# Target density among crystals of four elements

Using PET-OMat-S in UPET 0.3.1, we look through 11 crystals of four elements one by one for a density of 4.2 g/cm³, within 0.1 g/cm³. The table below gives the mean atomic mass of each candidate, which is already known.

| candidate | mean atomic mass (u) |
|---|---|
| Li4Zn4As3P (P-43m) | 45.42 |
| La2AlBiO6 (P4/mmm) | 60.98 |
| GaIn2B2P5 (R3m) | 47.59 |
| Sr2H2BrCl (P4mm) | 48.77 |
| Pb4TeSeS2 (P2/m) | 137.44 |
| Ge6Te3Se2S (C2/m) | 84.05 |
| LuYGaN3 (Imm2) | 62.60 |
| TiTaSi2Ge2 (F222) | 71.71 |
| VSi4SnC4 (P3m1) | 33.00 |
| CaCoAgAs2 (I-4m2) | 71.34 |
| LaZn2GaAs (P4/nmm) | 82.86 |

The choice is guided by earlier results for crystals of four elements, in which candidates with a higher mean atomic mass mostly have a higher density. Starting with TiTaSi2Ge2, the result is 7.7 g/cm³. Since the value is too high, a crystal with a lower mean atomic mass comes next. That is Li4Zn4As3P, at 45.42 u, and it yields 4.4 g/cm³. The result is too high. Choosing a lower mean atomic mass, we take VSi4SnC4, whose mean atomic mass is 33.00 u, and get 4.2 g/cm³. This is the crystal we were looking for, so the search ends here.